Biaxial strain in the (100) plane as a control parameter for the mean nearest-neighbour distance of NaCuO (I4/mmm)

This section determines the biaxial strain in the (100) plane at which the mean nearest-neighbour distance of NaCuO (I4/mmm) equals 1.98 Å to within 0.01 Å, using SevenNet-l3i5 calculations in SevenNet. The set of settings at which runs are possible is limited to -4.5, -3, -1.5 and 0 %.

The search begins at 0 %, where the value is 2.02 Å. The current value is too high. It is known that stretching a crystal usually moves its atoms apart. The search therefore moves to -1.5 %, which yields 2.01 Å.

The change was in the right direction but insufficient, so the next run is made further on, at -3 %. It yields 2.00 Å. Since the last step moved towards the target without reaching it, the setting is advanced further, to -4.5 %, where the value is 1.98 Å. With this result inside the tolerance, the search ends.

The following table collects all runs described above, in chronological order.

| strain (%) | mean nearest-neighbour distance (Å) |
|---|---|
| 0 | 2.02 |
| -1.5 | 2.01 |
| -3 | 2.00 |
| -4.5 | 1.98 |